The search covers 11 crystals that contain platinum, and ends when a candidate with an elastic constant C12 of 125.2 GPa, within 5.0 GPa, is found. Each PET-OMAD-S calculation is done in UPET 0.3.1. The volume per atom of each candidate, known from earlier calculations, is listed below.

| candidate | volume per atom (Å³) |
|---|---|
| V3Pt (Pm-3n) | 13.419 |
| Ag2Pt (antifluorite) | 19.553 |
| Ta3Pt4 (I4/mmm) | 16.208 |
| Pd3Pt (Cu3Au type) | 14.610 |
| HfPtSi (half-Heusler) | 18.369 |
| HgPtTeSe (P4/mmm) | 21.817 |
| PdPtTe2 (R3m) | 22.173 |
| YPtBi (half-Heusler) | 24.469 |
| AgPtRu3 (R3m) | 14.305 |
| Pt3Pb (Cu3Au type) | 16.846 |
| PtP2 (Pa-3) | 15.395 |

The choice is guided by earlier results for crystals that contain platinum: in these, the elastic constant C12 is mostly lower where the volume per atom is larger.

The first candidate is HgPtTeSe, with an elastic constant C12 of 115.1 GPa. This is too low, so a crystal with a smaller volume per atom is tried next: Ag2Pt, whose volume per atom is 19.553 Å³. It gives 121.2 GPa. This crystal is therefore the one that was looked for, and no further candidates need checking.